**Selection by effective electron mass among crystals that contain gallium**

The effective electron mass of 13 crystals that contain gallium is calculated one candidate at a time, with WC in GPAW, until one comes within 0.010 mₑ of 0.186 mₑ.

Values of band gap from earlier calculations are available for all candidates and are given below.

| candidate | band gap (eV) |
|---|---|
| AlGaIn2AsP3 (Amm2) | 0.695 |
| GaBN2 (R3m) | 2.655 |
| AlGaTeSeS (Cc) | 1.795 |
| YGaO3 (cubic perovskite) | 2.709 |
| YScGaN3 (P3m1) | 0.756 |
| ScAlGa2N4 (P3m1) | 2.442 |
| ScGaO3 (R-3c) | 3.775 |
| LiGaSe2 (I-42d) | 2.059 |
| YGaN2 (R-3m) | 1.493 |
| Ga2TeSeS (Cc) | 1.681 |
| GaCuO2 (P6_3/mmc) | 0.812 |
| ScGaO3 (P6_3/mmc) | 2.623 |
| GaInO3 (P6_3/mmc) | 1.368 |

Among crystals that contain gallium, earlier calculations indicate that those with a larger band gap generally also have a larger effective electron mass, and the selection was made on this basis.

The first calculation, for Ga2TeSeS, yields an effective electron mass of 0.352 mₑ. The result lies above the target, so GaInO3, whose band gap is smaller at 1.368 eV, is calculated next. It yields 0.182 mₑ. Its value lies within the tolerance, and it is thus the crystal sought.